The aim is to identify the pressure for which the volume per atom of NbAlAs2Cl2 (P2/m) equals 19.3 Å³ to within 0.1 Å³. This is addressed by calculations with VASP at the PBE+D3(BJ) level. The settings accessible to the calculations are restricted to 0, 2, 4 and 8 GPa.

The first calculation, at 0 GPa, gives 20.1 Å³. Because pressure lowers the volume per atom, and the current value is too high, the search was moved to 4 GPa. There, 18.5 Å³ was obtained.

The last two runs define a straight line that meets the target near 2.0 GPa. The closest setting that can be used is 2 GPa, which gives 19.2 Å³. Since the deviation from 19.3 Å³ is within the tolerance, this setting was accepted and the search was terminated after three runs.